# Finding the pressure that gives Ru (hcp) a chosen volume per atom

The task is to find the pressure at which Ru (hcp) has a volume per atom of 13.165 Å³. A result within 0.010 Å³ counts. We use PBEsol in VASP. Keep in mind that we cannot pick any setting we like. Runs exist for 0, 2, 4 and 8 GPa and nothing else.

Our starting point is 0 GPa. There the value is 13.312 Å³. We are too high at the moment. Recall that pressure lowers the volume per atom. This points us to 2 GPa, which gives 13.238 Å³. A linear estimate from the last two runs puts the target near 4.0 GPa. We take the closest setting we have, 4 GPa. The result is 13.165 Å³. That is within the tolerance, so the search ends.

All runs are collected in the following table. They appear in the order in which they were done.

```
pressure (GPa)  volume per atom (Å³)
0                             13.312
2                             13.238
4                             13.165
```